### Dependence of the volume per atom of BaSnO3 (cubic perovskite) on biaxial strain in the plane normal to [001]

A target volume per atom of 13.2 Å³ for BaSnO3 (cubic perovskite), within 0.1 Å³, is approached by varying the biaxial strain in the plane normal to [001], with each run computed using PBEsol in the unnamed plane-wave code. The search was confined to the discrete settings -4.43, -0.93, 0, +1.13, +1.33 and +2.45 %.

A value of 14.0 Å³ results from the initial calculation at 0 %. The value obtained so far was too high. Since stretching a crystal usually gives it more volume, the search was moved to -0.93 %, where 13.8 Å³ was obtained.

Linear estimation based on the last two runs gives a setting of about -3.72 %. The run at -4.43 %, the closest available, results in 13.2 Å³. This result is within the tolerance, so the search was concluded.